## Determination of the biaxial strain in the (0001) plane at which InSe (P-6m2) attains a target in-plane stress

For InSe (P-6m2), the biaxial strain in the (0001) plane giving an in-plane stress of 1.0 GPa, with a tolerance of 0.2 GPa, was searched for. The calculations were carried out at the PBE+D3(BJ) level using GPAW. Runs are available at -3, -1.5, +1.5 and +3 % only.

The first run, at −3 %, gave −2.6 GPa. So far the result is too low. It is known that more stretching needs more tensile stress. Accordingly, −1.5 % is chosen as the next setting, and −1.2 GPa is obtained.

According to a straight line through the last two runs, the target lies at about +0.9 %. The closest setting available, +1.5 %, gave 1.1 GPa. This lies within the tolerance, and the search is ended.